**Screening of crystals that contain zinc for a given Debye temperature**

This report covers a search among 14 crystals that contain zinc for a Debye temperature of 412.84 K within 10.00 K. Each candidate is calculated separately with PBE+D3(BJ) in CP2K.

The known mean atomic mass of each candidate is listed below.

| candidate | structure | mean atomic mass (u) |
|---|---|---|
| Mg4ZnSe5 | I4/m | 55.75 |
| Zn4Te3Se | P-43m | 90.41 |
| LiZnAs | half-Heusler | 49.08 |
| ZnO | rock salt | 40.69 |
| ZnSiN2 | P3m1 | 30.37 |
| ZnS | wurtzite | 48.72 |
| ZnO | wurtzite | 40.69 |
| ZnHgS2 | R3m | 82.52 |
| ZnSe | wurtzite | 72.18 |
| ZnSnO3 | R32 | 46.42 |
| LaZnCu | Imm2 | 89.28 |
| ZnGeN2 | R3m | 41.51 |
| ZnCd2SeS2 | P3m1 | 72.22 |
| ZnHgS2 | P6_3mc | 82.52 |

The choice of candidates follows a trend seen earlier for crystals that contain zinc. Where the mean atomic mass is higher, the Debye temperature is mostly lower.

First candidate: Mg4ZnSe5. Calculated Debye temperature: 390.63 K.

Since the result is below target, LiZnAs is chosen for its lower mean atomic mass of 49.08 u. It gives 392.76 K.

This is too low, so a crystal with a lower mean atomic mass is next: ZnS, with 48.72 u. It gives 345.48 K.

ZnS deviates from the expected trend: its value moved away from the target. Mean atomic mass alone does not determine the outcome. Continuing. Since the result is below target, ZnO (rock salt) is chosen for its lower mean atomic mass of 40.69 u. It gives 487.10 K.

A straight line through the two latest points meets the target near a mean atomic mass of 44.90 u, so ZnSnO3 (46.42 u) is chosen. Result: 419.41 K.

The search ends with ZnSnO3, which gives 419.41 K. Five runs were needed.